At which biaxial strain in the (0001) plane does Ga4Se3S (P3m1) have a maximum zone-centre phonon frequency without LO shift of 340.11 cm⁻¹, within 1.00 cm⁻¹? To be answered by PBE+D3(BJ) calculations in VASP 6.6.1. Runs are available only at -3.6, -2.4, -1.2 and 0 %.

Initial setting -3.6 %, result 347.29 cm⁻¹. Result of the first run is above the target. That run already sat at the limit of the range, so the search can only move one way. -1.2 % gives 331.37 cm⁻¹. A line through the last two results gives about -2.5 %. Nearest setting is -2.4 %, result 339.61 cm⁻¹. That meets the tolerance. No further runs needed.